# Crystals that contain tantalum: identification of a crystal with a target bulk modulus

Among 14 crystals that contain tantalum, one with a bulk modulus of 279.02 GPa (tolerance 5.00 GPa) is sought. Each candidate is calculated in turn at the PET-OMAD-S level in UPET. Values of formation energy for each candidate, from earlier calculations, are listed below.

| candidate | structure | formation energy (eV/atom) |
|---|---|---|
| TaNbVN3 | P3m1 | −1.328 |
| Ta3NbC4 | I4/mmm | −0.676 |
| TaAlRu2 | Heusler | −0.707 |
| TaNb2V3N6 | Amm2 | −1.280 |
| TaGe2Sn | P3m1 | 0.600 |
| Ti3TaNb2C6 | P2/m | −0.843 |
| Ta3Mo | Fm-3m | −0.064 |
| ZrTa5C6 | P2/m | −0.760 |
| Ta2VCN2 | Pm | −0.862 |
| Ta4As3P | C2 | −0.696 |
| TaV4Mo | F-43m | −0.061 |
| TaW5CN5 | P3m1 | −0.159 |
| TaW3Si8 | C2/m | −0.453 |
| ZrTa2N3 | P-62m | −1.436 |

Earlier results show that bulk moduli of crystals that contain tantalum mostly fall as their formation energies rise. The choice of candidates follows this.

For Ti3TaNb2C6, the first candidate, the calculated bulk modulus is 255.62 GPa.

Below target. Next is Ta2VCN2, with a lower formation energy (−0.862 eV/atom). Result: 277.69 GPa.

This meets the target of 279.02 GPa, so the search ends with this crystal after two runs.